## Crystals of space group P3m1 that contain sulfur and the search for a wanted minimum direct gap

The task is to find, among 10 crystals of space group P3m1 that contain sulfur, a crystal with a minimum direct gap of 2.52 eV within 0.06 eV. We use SCAN in VASP 6.6.1 and treat the candidates one by one. All structures enter these calculations after a prior relaxation with PBEsol.

Before any calculation, we have the mean atomic mass of every candidate, as follows.

```json
[
  {"candidate": "Mg6SeS5", "mean atomic mass (u)": 32.1},
  {"candidate": "Al2CS", "mean atomic mass (u)": 24.5},
  {"candidate": "LaYS3", "mean atomic mass (u)": 64.8},
  {"candidate": "Na3LiS4", "mean atomic mass (u)": 25.5},
  {"candidate": "Sn4TeSe4S3", "mean atomic mass (u)": 84.5},
  {"candidate": "MgCdS2", "mean atomic mass (u)": 50.2},
  {"candidate": "Pb2SeS", "mean atomic mass (u)": 131.4},
  {"candidate": "Zn5PbS6", "mean atomic mass (u)": 60.5},
  {"candidate": "Cd5PbS6", "mean atomic mass (u)": 80.1},
  {"candidate": "Mg2TeS", "mean atomic mass (u)": 52.1}
]
```

The choice of the next candidate follows a trend seen in earlier results for crystals of space group P3m1 that contain sulfur: a higher mean atomic mass mostly comes with a smaller minimum direct gap.

1. For Sn4TeSe4S3, our first candidate, the calculation yields 0.89 eV.
2. The value lies below the target. We therefore choose Al2CS, with a lower mean atomic mass of 24.5 u, and obtain 2.66 eV.
3. From a linear estimate through the last two points, the target requires a mean atomic mass near 29.2 u. The nearest remaining candidate is Mg6SeS5, at 32.1 u, which gives 3.42 eV.
4. Contrary to the rule of thumb, Mg6SeS5 takes us further from the target. The mean atomic mass alone does not decide the outcome, and the search goes on. Since the result exceeds the target, the next candidate has a higher mean atomic mass. We take LaYS3 (64.8 u) and find 2.52 eV.

Here the result agrees with the target of 2.52 eV, which identifies this crystal as the one sought.